At which biaxial strain in the (0001) plane does the volume per atom of ZnCd5S6 (P3m1) come to 23.51 Å³, within 0.03 Å³? I answered this with calculations using PBEsol in the unnamed plane-wave code. Only -1, -0.5, 0, +0.5 and +1 % can be used as settings.

I started at +1 %, which gives 24.04 Å³. The value so far is too high. Since stretching a crystal usually gives it more volume, I moved to 0 %, which gave 23.77 Å³. Drawing a straight line through the two most recent results puts the target at roughly -0.96 %. The nearest setting I can use is -1 %. It gives 23.50 Å³. The value is within the tolerance, so the search was complete after three runs.